Question: at which pressure does the lattice parameter a of KNbSe3 (R3m) reach 7.1926 Å, within 0.0090 Å? Calculations with PBE in VASP 6.6.1 answer it. Runs are available only at 0, 1.5, 3 and 4.5 GPa.

Run 1 at 3 GPa gives 7.1320 Å.

The value so far is too low. Since pressure usually shortens the lattice parameters, the next setting is 1.5 GPa. It gives 7.1908 Å. That is close enough to 7.1926 Å. Search done after two runs.